Target: minimum direct gap of 3.8 eV, tolerance 0.1 eV. Candidates: 10 crystals of three elements. Method: PBEsol. Program: FLEUR. Calculations are made one candidate at a time. Structures used in these calculations had been relaxed with r2SCAN.

Known values of mean atomic mass for all candidates:

<table>
<tr><th>candidate</th><th>mean atomic mass (u)</th></tr>
<tr><td>TaIrGe (half-Heusler)</td><td>149</td></tr>
<tr><td>HfTiO4 (Pmmm)</td><td>48</td></tr>
<tr><td>AlIn2P3 (Imm2)</td><td>58</td></tr>
<tr><td>Pb3TeSe2 (P-3m1)</td><td>151</td></tr>
<tr><td>Sc2Si2O7 (Fd-3m)</td><td>23</td></tr>
<tr><td>CsTlCl3 (Fm-3m)</td><td>89</td></tr>
<tr><td>K2CuSb (Cmcm)</td><td>66</td></tr>
<tr><td>ZnCd2Te3 (P3m1)</td><td>112</td></tr>
<tr><td>MgCdTe2 (P-4m2)</td><td>98</td></tr>
<tr><td>ZnBeS2 (I-42d)</td><td>35</td></tr>
</table>

For crystals of three elements, earlier results indicate that mean atomic mass and minimum direct gap mostly move in opposite directions: a higher mean atomic mass goes with a smaller minimum direct gap. This relation is used to select candidates.

Candidate 1: K2CuSb. Calculated minimum direct gap: 1.2 eV. Since the value falls short of the target, the search moves to a lower mean atomic mass. Sc2Si2O7, at 23 u, gives 3.8 eV. The value lies within the tolerance around the target of 3.8 eV, so this crystal is the one sought.